The task is to find the biaxial strain in the (001) plane at which AlSb (zinc blende) has a minimum direct gap of 1.650 eV, to within 0.007 eV. Each run uses LDA in VASP 6.6.1. Runs can only be done at -4.5, -3, -1.5 and 0 %. Nothing in between is available.

The first run, at 0 %, gives 1.518 eV.
Run 1 was at an end of the available range. The value was too low. The search continues on the one remaining side. Setting -1.5 % gives 1.579 eV.
A straight line through the last two runs reaches the target at about -3.2 %. The nearest available setting is -3 %, which gives 1.626 eV.
The target is still ahead in the same direction. At -4.5 %, the result is 1.655 eV.
This meets the tolerance, which ends the search after four runs.
For exactly 1.650 eV, interpolation between the runs suggests about -4.24 %.

For reference, the runs are collected here in the order in which they were carried out.

| strain (%) | minimum direct gap (eV) |
|---|---|
| 0 | 1.518 |
| -1.5 | 1.579 |
| -3 | 1.626 |
| -4.5 | 1.655 |